## Choosing among crystals of three elements by their mean nearest-neighbour distances

Problem: find a crystal among 9 crystals of three elements with a mean nearest-neighbour distance of 2.8241 Å, within 0.0400 Å. Method: calculate the mean nearest-neighbour distance with PBEsol in GPAW, candidate by candidate. We already know the mean atomic mass of each candidate. The values are these:

\begin{tabular}{lrr}
\hline
candidate & structure & mean atomic mass (u) \\
\hline
Li3AuS2 & Ibam & 46.99 \\
TlSbS2 & R-3m & 97.56 \\
SrCuP & P6\_3/mmc & 60.71 \\
GeCO4 & Cc & 24.77 \\
K6I3N & Fm-3m & 62.93 \\
HfVN2 & P4/mmm & 64.36 \\
VSi2B & R3m & 29.48 \\
CsAs4F13 & I-4 & 37.75 \\
AlMoN2 & P3m1 & 37.74 \\
\hline
\end{tabular}

The choice is guided by earlier results for crystals of three elements, in which a higher mean atomic mass mostly comes with a larger mean nearest-neighbour distance.

The search starts with VSi2B, which gives 2.2141 Å. Since the value is too low, we choose SrCuP, whose mean atomic mass is higher, at 60.71 u. Its result is 2.6220 Å. Too low. A higher mean atomic mass should help, so the next candidate is HfVN2, with a mean atomic mass of 64.36 u. It gives 2.1722 Å. The result for HfVN2 moved away from the target, against the rule of thumb, so the mean atomic mass is not all that counts. The search continues. To bring the value up, we pick a crystal whose mean atomic mass is higher: TlSbS2, at 97.56 u. The result is 2.8411 Å. Since this result lies within the tolerance, this crystal is the one sought.